Setting the biaxial strain in the (001) plane to obtain a target minimum direct gap for ScAlGaInO6 (Cm)

In this exercise we ask at which biaxial strain in the (001) plane the minimum direct gap of ScAlGaInO6 (Cm) reaches 2.39 eV, within 0.02 eV. We answer the question with PBEsol calculations in SIESTA. The crystal structures used here had been relaxed beforehand with PBE. Only -1.5, -0.75, 0, +0.75 and +1.5 % are available as settings for the runs, and any answer must be chosen from among them.

At 0 %, where we start, the calculation gives 2.60 eV. Because the result is too high and a single run says nothing about the direction, we add a run at +1.5 %. The result is 2.39 eV. This result is within the tolerance, which completes the search.